Among 9 elemental crystals, we look for one with a Drude plasma energy of 10.7 eV, within 0.2 eV. The Drude plasma energy is calculated with PBEsol in the unnamed code for one candidate after another.

We start from values of Fermi velocity that were already calculated for every candidate:

```
candidate	mean Fermi velocity (×10⁵ m/s)
In (I4/mmm)	16.077
Ir (hcp)	5.401
Ir (fcc)	8.010
Al (hcp)	15.068
Nb (fcc)	4.997
Nb (bcc)	5.678
Ir (P4_2/mnm)	3.648
Nb (Fddd)	5.765
Al (fcc)	14.910
```

To choose the next candidate, we use a trend seen in earlier results for elemental crystals: where the Fermi velocity is higher, the Drude plasma energy is mostly higher as well. The search opens with Ir (P4_2/mnm). Its Drude plasma energy is 6.4 eV. The value lies below the target. Moving to a higher Fermi velocity, we calculate Al (fcc), whose Fermi velocity is 14.910 ×10⁵ m/s, and get 12.4 eV. The result is above the target. We therefore try Ir (fcc), with a lower Fermi velocity of 8.010 ×10⁵ m/s, and obtain 10.7 eV. This value is within the tolerance, so this crystal is the one we wanted.